Finding the strain along [001] under uniaxial stress that gives InSb (zinc blende) a chosen volume per atom

The strain along [001] under uniaxial stress is adjusted until the volume per atom of InSb (zinc blende) lies within 0.020 Å³ of 36.580 Å³. Each run uses PBE as implemented in VASP. The calculations are available only at the following settings: -2, -1, 0, +1 and +2 %.

At 0 %, the result is 36.527 Å³. It is known that stretching a crystal usually gives it more volume. With the current value too low, this fixes the side on which the next setting lies. The run at +1 % gave 36.642 Å³. Between the neighbouring settings 0 % and +1 %, the result passes the target of 36.580 Å³. Neither of the two results is close enough to count. The closest is the one for 0 %, at 36.527 Å³. The target would be reached at about +0.5 % if the result varied linearly between them.